Using TPSS in VASP, we calculate the density of 15 crystals that contain nitrogen one after another until one reaches 4.9 g/cm³ within 0.3 g/cm³.

The table collects the mean atomic mass of the candidates, which we know before starting.

\begin{tabular}{lrr}
\hline
candidate & structure & mean atomic mass (u) \\
\hline
ZrN & P6\_3/mmc & 52.6 \\
NbN & WC type & 53.5 \\
LiZnN & half-Heusler & 28.8 \\
TiMoN2 & P-3m1 & 43.0 \\
AlN & wurtzite & 20.5 \\
Al5InN6 & Pm & 27.8 \\
GaAlN2 & Pmn2\_1 & 31.2 \\
Ta2NbN3 & P-62m & 82.8 \\
ScN & P6\_3/mmc & 29.5 \\
ZrVCN & R3m & 42.0 \\
SrZnNF & P4/nmm & 46.5 \\
InN & WC type & 64.4 \\
AlPN2 & P-4m2 & 21.5 \\
CrMoN2 & P-3m1 & 44.0 \\
WMoN2 & P-3m1 & 77.0 \\
\hline
\end{tabular}

We rely on earlier results for crystals that contain nitrogen, in which a higher mean atomic mass mostly accompanies a higher density, to select among the candidates.

The first candidate, Al5InN6, gives 4.1 g/cm³. The value falls short of the target, and we choose GaAlN2, whose mean atomic mass is higher at 31.2 u. It gives 4.7 g/cm³. This crystal therefore matches the target of 4.9 g/cm³, and the search stops after two runs.